# Finding the pressure that gives Pd4SiGe (Pmmn) a target density

For Pd4SiGe (Pmmn), the pressure is varied until the density reaches 9.96 g/cm³ within 0.02 g/cm³. Each run is a MACE-MPA-0 calculation in MACE. No values are stored for settings other than 0, 2, 4 and 6 GPa.

The first run, at 4 GPa, gives 10.00 g/cm³.

So far the result is too high, and pressure raises the density. This points to 2 GPa as the next setting. It gives 9.89 g/cm³.

Neither 2 GPa nor 4 GPa gives a result within the tolerance, even though these neighbouring settings enclose the target of 9.96 g/cm³. The better of the two is 4 GPa, at 10.00 g/cm³. A linear estimate between them puts the target at about 3.3 GPa.